A target phonon-limited electron mobility at 300 K normal to the strained plane of 382.3 cm²/(V s), with a tolerance of 5.0 cm²/(V s), is set for CdS (wurtzite). The required biaxial strain in the (0001) plane is located by calculations with r2SCAN in VASP 6.6.1. For the mobility, the bands were fitted to HSE06 in VASP, and the electron–phonon couplings come from a GGA in Quantum ESPRESSO. Runs are restricted to 0, +1.5, +3 and +4.5 %.

A value of 289.3 cm²/(V s) results from the initial run at +4.5 %. The first run was made at one end of the available settings, and its value was too low. Only settings on one side remain, so +1.5 % was run next. It gave 347.0 cm²/(V s).

A straight-line estimate through the last two points gives about −0.3 %. The nearest available setting is 0 %, and it yields 381.0 cm²/(V s). The target of 382.3 cm²/(V s) is thereby met within the tolerance. No further runs are needed.